This page records a search for the pressure that brings the density of Sc2TiPbO6 (R32) to 5.75 g/cm³ (tolerance 0.02 g/cm³), using r2SCAN as implemented in GPAW 26.7.0. Runs can be carried out at 0, 3, 6 and 9 GPa and at no other settings.

The first run, at 6 GPa, gives 6.01 g/cm³. The result up to this point is too high. Given that pressure raises the density, the setting 3 GPa is taken next, and it gives 5.89 g/cm³. A linear estimate from the last two results places the target near −0.5 GPa, so the next run is made at 0 GPa, yielding 5.75 g/cm³. This value meets the target within the tolerance, and the search is therefore complete.